Finding the strain along [110] under uniaxial stress at which InCuSe2 (I-42d) reaches a target volume per atom

The task is to bring the volume per atom of InCuSe2 (I-42d) to 24.120 Å³, within 0.010 Å³, by changing the strain along [110] under uniaxial stress. Each run is a PBEsol calculation in Quantum ESPRESSO 7.5. The choice is limited to -1.6, -0.8, 0, +0.8 and +1.6 %. A run at a setting in between is not possible.

We begin with −0.8 % and obtain 23.936 Å³. With the value too low, and knowing that stretching a crystal usually gives it more volume, we choose 0 %. This run gives 24.003 Å³. A straight line through the last two runs reaches the target at about +1.40 %. The nearest available setting is +1.6 %. It gives 24.125 Å³. It is within the tolerance. So three runs were enough to reach the target.